### Which strain along [001] under uniaxial stress gives Al2GaIn3As3P3 (Cm) the volume per atom we want?

Using PET-OMat-S in UPET 0.3.1, we search for the strain along [001] under uniaxial stress at which the volume per atom of Al2GaIn3As3P3 (Cm) equals 24.86 Å³ within 0.02 Å³. In this exercise, calculations are limited to -3, -2, -1 and 0 %.

We start at -2 % and get 24.73 Å³. We move to -1 %, since the value so far is too low and stretching a crystal usually gives it more volume. This run gives 24.85 Å³. That meets the target of 24.86 Å³ within the tolerance, and the search ends.